Working out the strain along [100] under uniaxial stress needed for a given minimum direct gap in SiO2 (C222_1)

What we set out to find was the strain along [100] under uniaxial stress that brought the minimum direct gap of SiO2 (C222_1) to 6.239 eV within 0.005 eV, using r2SCAN calculations in GPAW. All the crystal structures had been relaxed beforehand with PBEsol, and those were the structures the calculations used. Only the settings -2, -1, 0, +1 and +2 % are admissible for the calculations.

The first run, at -2 %, gave 6.337 eV. That first run, at the outermost setting, gave a value that was too high. Nothing lay past it, so we went the other way to -1 %, and the result was 6.314 eV. We drew a straight line through the last two points, which hit the target near +2.3 %. We ran at +2 %, the closest setting we had, and got 6.240 eV. That was within the tolerance, so we stopped there.